The ionisation energy across films with (11-20) faces: a search for a set value

Among 11 films with (11-20) faces, one with an ionisation energy of 6.79 eV to within 0.07 eV is sought. Candidates are calculated one after another, using rev-vdW-DF2 in CP2K. Geometries were taken from a prior relaxation with PBEsol. The band gap of each candidate is known from earlier calculations and is listed below.

| candidate | crystal structure | film | band gap (eV) |
|---|---|---|---|
| Zn3CdHgS5(11-20) | R3m | 5.9 Å | 1.79 |
| Ga3AlN4(11-20) | P3m1 | 6.3 Å | 1.99 |
| NaTaO3(11-20) | R3c | 11.0 Å | 3.07 |
| CdHgTeSe(11-20) | R3m | 8.9 Å | 0.78 |
| MgSnN2(11-20) | P3m1 | 3.4 Å | 1.29 |
| Al2GaAs2P(11-20) | P3m1 | 7.9 Å | 1.15 |
| In5As2P3(11-20) | R3m | 8.4 Å | 1.06 |
| Pb3SeS2(11-20) | P-3m1 | 8.4 Å | 1.17 |
| Al2SbAs(11-20) | P3m1 | 8.4 Å | 1.33 |
| CaScTlN2(11-20) | R3m | 6.8 Å | 1.26 |
| Al3InSb3As(11-20) | R3m | 4.3 Å | 0.88 |

Earlier results show that for films with (11-20) faces the ionisation energy is mostly higher when the band gap is larger. The choice of candidates follows this trend.

Starting with Al2GaAs2P(11-20), the calculated ionisation energy is 5.49 eV. The result is too low. The next candidate therefore has a larger band gap: Ga3AlN4(11-20), at 1.99 eV, which gives 6.11 eV. From the last two results, a linear estimate locates the target at a band gap of about 2.91 eV. NaTaO3(11-20), at 3.07 eV, is the closest candidate left and gives 6.79 eV. The value is within the tolerance of the target, so this is the crystal that was looked for, and three runs were needed.